Using r2SCAN in VASP 6.6.1, we calculate the minimum direct gap of 10 crystals of three elements one at a time until one reaches 2.11 eV, within 0.09 eV. Previous calculations supply the mean nearest-neighbour distance for all candidates, which the table shows.

```
candidate                  mean nearest-neighbour distance (Å)
MgSiO3 (Cm)                                             1.7344
SnSiO4 (Cc)                                             1.6699
ZrPdSi (half-Heusler)                                   2.6314
AlB2N3 (Cm)                                             1.5360
In2Pb3O6 (I4/mmm)                                       2.1912
MgCdO2 (P4/nmm)                                         2.1142
PbTeO3 (P2_1/m)                                         2.0012
MgHfO3 (cubic perovskite)                               2.1855
PbAs2O6 (P-31m)                                         1.9211
ZrTiO4 (I-4m2)                                          1.9858
```

Among crystals of three elements, a larger mean nearest-neighbour distance mostly goes with a smaller minimum direct gap, according to earlier results. This guides our next pick.

The first candidate is AlB2N3. It gives 3.89 eV. That is too high, so we turn to a crystal with a larger mean nearest-neighbour distance: MgHfO3, with 2.1855 Å. It gives 1.93 eV. A straight line through the last two results puts the target at a mean nearest-neighbour distance of about 2.1259 Å. Of the candidates left, MgCdO2 comes nearest (2.1142 Å), and it gives 2.04 eV. This crystal meets the requirement, and we end the search.